Of 12 crystals that contain indium, the aim was to identify one with a maximum atomic spin moment of 7.00 μB, to within 0.20 μB. The maximum atomic spin moment was obtained with PBE+U in VASP, candidate by candidate.

Earlier calculations had provided the volume per atom for every candidate. These values are given in the following table.

| candidate | structure | volume per atom (Å³) |
|---|---|---|
| V2InAgO6 | Cmcm | 11.24 |
| CsVInO4 | Imm2 | 21.79 |
| EuIn2Tl2Pt4 | P6_3/mmc | 22.14 |
| Gd2In9Ru5 | I4/mmm | 20.03 |
| Eu4InCo | F-43m | 32.22 |
| SrInCoF7 | C2/c | 13.82 |
| Rb2InFeO4 | P2_1/m | 18.68 |
| InCoO2 | P4_12_12 | 15.43 |
| MnIn2CoO6 | P2_1/c | 11.04 |
| Rb2EuIn7 | Cmcm | 32.30 |
| SrEu2In4Sn | Cmcm | 31.24 |
| InFeF4 | C2/c | 15.80 |

Earlier results for crystals that contain indium showed that those with a larger volume per atom mostly had a larger maximum atomic spin moment, and this guided the choice of candidates.

The calculation for Rb2InFeO4, the first candidate, gave 4.15 μB. Since the result was too low, the next candidate was chosen with a larger volume per atom. This was SrEu2In4Sn (31.24 Å³), which gave 6.76 μB. To bring the value up, the search moved to a larger volume per atom: Eu4InCo, with 32.22 Å³, gave 6.85 μB. This was the crystal that had been sought, and the search ended there.